We have been determining, by calculation with PBEsol in Quantum ESPRESSO 7.5, which pressure gives AlGa2N3 (P3m1) a band gap of 2.60 eV to within 0.02 eV. Only the settings 0, 3, 6, 9 and 12 GPa were available for runs, and no values between them have been computed.

We began at 0 GPa and obtained 2.34 eV. After the first run, made at an extreme of the range, came out too low, the direction of the search was fixed, and the following run at 3 GPa produced 2.44 eV. The last two runs, joined by a straight line, point to about 7.8 GPa. At 9 GPa, the nearest setting we could use, the calculation gave 2.61 eV. That is close enough to the target of 2.60 eV, and no further runs were needed.